Out of 8 films with (0001) faces, I looked for one with an ionisation energy of 6.7 eV, within 0.1 eV. Each candidate was calculated in turn using HSE06 in VASP. Before these calculations, the structures were relaxed using a different method, PBE.

Values of the band gap from earlier calculations are available for all the candidates and are listed in the table.

| candidate | crystal structure | film | band gap (eV) |
|---|---|---|---|
| Li3Bi(0001) | P6_3/mmc | 8.5 Å | 1.4 |
| Al2O3(0001) | R-3c | 4.4 Å | 4.8 |
| Ge3Br(0001) | – | 10 Å, H-capped, Br at the surface | 0.6 |
| Te(0001) | P3_121 | 6.0 Å | 0.7 |
| K3P(0001) | P6_3/mmc | 15.2 Å | 0.7 |
| B6P(0001) | R-3m | 7.9 Å | 2.2 |
| MgO(0001) | P6_3/mmc | 10.6 Å | 4.8 |
| SiO2(0001) | P3_221 | 5.5 Å | 5.1 |

For films with (0001) faces, earlier results suggest that a larger band gap usually goes with a higher ionisation energy. This trend helped to decide which candidate to try next.

1. The calculation for K3P(0001), the first candidate, gives 2.4 eV.
2. As this is too low, a crystal with a larger band gap was needed, and Al2O3(0001), at 4.8 eV, gives 6.7 eV.

This is within the tolerance, so this crystal is the one that was being looked for.